### Identification of a crystal with a specified longitudinal speed of sound among crystals that contain manganese

Among 10 crystals that contain manganese, a crystal with a longitudinal speed of sound of 5.4 km/s ± 0.1 km/s is sought. Candidates are calculated one after another using the unnamed code at the PBEsol level. The mean nearest-neighbour distance of each candidate is known from earlier calculations and is listed below.

| candidate | structure | mean nearest-neighbour distance (Å) |
|---|---|---|
| MgMnC2O6 | R-3 | 1.459 |
| Sr4MnPdO6 | C2/m | 2.128 |
| MnInGe | P4/nmm | 2.581 |
| Mn4Co3Pd | P4/mmm | 2.474 |
| MnF2 | rutile | 2.080 |
| Sr2MnO3 | Immm | 2.113 |
| Sr2MnAlO5F | Pmmm | 2.034 |
| MnCo2Si | Heusler | 2.408 |
| MnCo2Sb | Heusler | 2.568 |
| Sr4MnCuO6 | C2/m | 2.095 |

For crystals that contain manganese, earlier results indicate that the longitudinal speed of sound is mostly lower where the mean nearest-neighbour distance is larger. The candidates are chosen on this basis.

Sr4MnPdO6 was calculated first and yielded 5.7 km/s. Since the value was above the target, MnCo2Si was tried next, with a larger mean nearest-neighbour distance of 2.408 Å. The result was 7.2 km/s. Contrary to expectation, MnCo2Si gave a result further from the target, so the mean nearest-neighbour distance cannot serve as the sole guide. Further candidates are considered. To bring the value down, the search moved to a larger mean nearest-neighbour distance: MnInGe, with 2.581 Å, gave 4.5 km/s. Joining the last two results by a straight line, the target corresponds to a mean nearest-neighbour distance of approximately 2.523 Å. The calculation for MnCo2Sb, the nearest remaining candidate at 2.568 Å, gave 5.5 km/s. The value falls within the tolerance, so the search was stopped at this crystal.